Which of 11 films that contain manganese has a maximum atomic spin moment of 2.96 μB, within 0.04 μB? The maximum atomic spin moment is calculated with PBEsol in Quantum ESPRESSO, one candidate at a time. From earlier calculations we already know the density of states near the Fermi level of every candidate. These values are collected in the following table.

\begin{tabular}{lrrr}
\hline
candidate & crystal structure & film & DOS within 0.2 eV of the Fermi level (states/eV per atom) \\
\hline
MnAl2Co(110) & P4/mmm & 5.9 Å & 0.877 \\
MnCoNi2B2(110) & Fmm2 & 5.4 Å & 0.731 \\
MnFe2Ni9(0001) & P-3m1 & 12.1 Å & 0.854 \\
MnGaCo2(110) & Heusler & 4.0 Å & 1.232 \\
BaMn2P2(101) & I4/mmm & 3.6 Å & 0.896 \\
Mn2As(100) & – & 7 Å, Mn at the surface & 0.745 \\
MnAu2(001) & I4/mmm & 8.6 Å & 0.565 \\
Mn5Pd3Pt2Ge5(10-10) & – & 10 Å, Pt at the surface & 0.489 \\
RbMnTe2(100) & I-4m2 & 6.5 Å & 0.351 \\
MnCu2Sn(100) & Ama2 & 4.3 Å & 0.614 \\
Mn3FeAs2(100) & – & 7 Å, Fe at the surface & 0.833 \\
\hline
\end{tabular}

Since earlier results for films that contain manganese show the maximum atomic spin moment mostly falling as the density of states near the Fermi level rises, we choose candidates with this in mind.

We start with Mn2As(100). The calculation gives 2.91 μB. Too low. We therefore choose MnCoNi2B2(110), whose density of states near the Fermi level is lower (0.731 states/eV per atom), and find 2.95 μB. This crystal meets the requirement, and we stop here after two runs.